Calculations with PBE in Quantum ESPRESSO serve to find the biaxial strain in the (0001) plane that brings the mean nearest-neighbour distance of AlFe2BiO6 (R3) to 1.969 Å, to within 0.001 Å. Calculations are available only at -2.4, -1.6, -0.8 and 0 %, so the answer must be chosen from these settings.

Starting at 0 % gives 1.983 Å. Because stretching a crystal usually moves its atoms apart, a value that is too high calls for a move to -1.6 %. That setting gives 1.970 Å. The result is within the tolerance, which ends the search after two runs.